# Searching films with (100) faces for a given surface energy

Problem: 13 films with (100) faces are candidates for a surface energy of 0.75 J/m², within 0.01 J/m². We calculate them one by one with Stillinger-Weber in LAMMPS 22 Jul 2025. Below, mean nearest-neighbour distance for each candidate, taken from earlier calculations.

```
candidate       crystal structure    film  mean nearest-neighbour distance (Å)
Cd6TeS5(100)                   C2   6.3 Å                                 2.55
Zn4CdSe4S(100)               Imm2   8.0 Å                                 2.43
Cd5Se2S3(100)               I-4m2   8.4 Å                                 2.55
Zn6Te5Se(100)                  C2   6.4 Å                                 2.57
CdHg2Se2S(100)             Cmc2_1  12.8 Å                                 2.57
Zn4CdTe4S(100)               Imm2   8.7 Å                                 2.55
Zn3Hg2Se5(100)               Imm2   8.2 Å                                 2.49
Cd3Se2S(100)                I-4m2   8.6 Å                                 2.57
Cd2SeS(100)                Pmn2_1   8.6 Å                                 2.55
ZnCd2S3(100)                I-4m2   8.1 Å                                 2.43
ZnCd2Se2S(100)              I-4m2  10.5 Å                                 2.50
Zn2CdS3(100)                I-4m2   7.9 Å                                 2.37
ZnHgSe2(100)               Pna2_1  14.3 Å                                 2.50
```

For films with (100) faces, earlier results show that those with a larger mean nearest-neighbour distance mostly have a lower surface energy, so the choice follows mean nearest-neighbour distance.

First, ZnHgSe2(100). Its surface energy comes out as 0.62 J/m².

This is too low, so a crystal with a smaller mean nearest-neighbour distance comes next: ZnCd2S3(100), with a mean nearest-neighbour distance of 2.43 Å. It gives 0.99 J/m².

A straight line through the last two results puts the target at a mean nearest-neighbour distance of about 2.48 Å. Of the crystals left, Zn3Hg2Se5(100) comes nearest (2.49 Å), and it gives 0.75 J/m².

This crystal meets the tolerance and ends the search.